CP2K calculations with LDA guide the search. The target is a density of 2.798 g/cm³ for AlBN2 (P-62m), within 0.010 g/cm³. We vary the pressure. The runs exist for 0, 1, 2 and 4 GPa, and for no other settings.

We begin with 0 GPa. This gives 2.568 g/cm³.
Physics points the way here: pressure raises the density. With the value too low, we pick 2 GPa. The result is 2.696 g/cm³.
The last two runs give a linear estimate of about 3.6 GPa. We choose 4 GPa, the closest setting, and find 2.792 g/cm³.
This lies within the tolerance of the target, so the search ends.